Finding the biaxial strain in the (0001) plane that gives CrMo3N4 (P-6m2) a chosen volume per atom

This section determines the biaxial strain in the (0001) plane that brings the volume per atom of CrMo3N4 (P-6m2) to 9.494 Å³ within 0.020 Å³. The calculations use PBE in VASP. The setting must come from the list -1.6, -0.8, 0, +0.8 and +1.6 %, as these are the only values at which a run is possible.

A first calculation at 0 % returns 9.602 Å³.

So far the value is too high. Given that stretching a crystal usually gives it more volume, the search turns to -1.6 %, where the calculation yields 9.374 Å³.

A straight line through the two latest runs meets the target near -0.76 %. The closest setting on offer is -0.8 %. It returns 9.487 Å³.

The result is close enough to the target of 9.494 Å³, so no further run is needed.